Among 15 crystals of two elements, we look for one with a minimum direct gap of 15.2 eV, within 0.3 eV. The minimum direct gap is calculated for one candidate at a time with evGW0@r2SCAN in VASP 6.6.1. These calculations start from structures that had already been relaxed, using HSE06+D3 rather than the method applied here. The following table shows the mean atomic mass of each candidate, a property available before the search begins.

| candidate | structure | mean atomic mass (u) |
|---|---|---|
| InSe | P-6m2 | 97 |
| GeCl3 | R-3 | 45 |
| HgCl2 | CdI2 type | 90 |
| SO2 | Aea2 | 21 |
| SiI3 | R-3 | 102 |
| CF4 | C2/c | 18 |
| Sb2Te3 | R-3m | 125 |
| AuCl3 | P2_1/c | 76 |
| SnS2 | P6_3mc | 61 |
| HgCl2 | Pnma | 90 |
| SnI3 | R-3 | 125 |
| AsCl3 | R-3 | 45 |
| MoS2 | P6_3/mmc | 53 |
| CS2 | rutile | 25 |
| Sb2Se3 | Pnma | 96 |

For crystals of two elements, earlier results suggest a useful rule: where the mean atomic mass is higher, the minimum direct gap is mostly smaller. This helps decide which candidate to try. The calculation for MoS2, the first candidate, gives 2.4 eV. The last result lies below the target, which calls for a lower mean atomic mass. The candidate CF4, at 18 u, yields 15.2 eV. This result is within the tolerance, and so this crystal is the answer to the search.